# The share of Ba replaced by Sr required for a given volume per atom of Ba3PbO (Pm-3m)

The aim is to establish the share of Ba replaced by Sr for which the volume per atom of Ba3PbO (Pm-3m) lies within 0.3 Å³ of 27.9 Å³. To this end, runs at several settings were made with r2SCAN in VASP 6.6.1. Calculations can be performed only at the following settings: 0, 33.3, 66.7 and 100 %.

At 0 %, the starting point, the result is 33.8 Å³. The first run used a setting at one end of the available range, and its result was too high. Only settings on one side therefore remain, and the next run uses 33.3 %, which gives 31.9 Å³. The direction was right, the distance too small. A run at 66.7 %, beyond the last setting, gives 29.9 Å³. Although the change moved toward the target, it fell short, so the search proceeds further, to 100 %. The result there is 27.8 Å³. The result is thus close enough to the target, and the search is complete after four runs.